### Finding the pressure that gives HfNbN2 (Imma) a set lattice parameter a

For HfNbN2 (Imma), we search for the pressure that brings the lattice parameter a to 6.2121 Å. A result within 0.0030 Å counts as a match. The method is PBEsol, and the program is VASP. Only the following settings are possible for the runs: 0, 2.5, 5 and 10 GPa.

The first result, at 0 GPa, is 6.2754 Å. The result was too high, so the setting had to change. From physics, pressure usually shortens the lattice parameters. This points to 5 GPa, which gave 6.2419 Å. From the last two runs, a straight line puts the target near 9.4 GPa. We use 10 GPa, which is nearest. This gives 6.2120 Å. So the target of 6.2121 Å is met within the tolerance. It took three runs.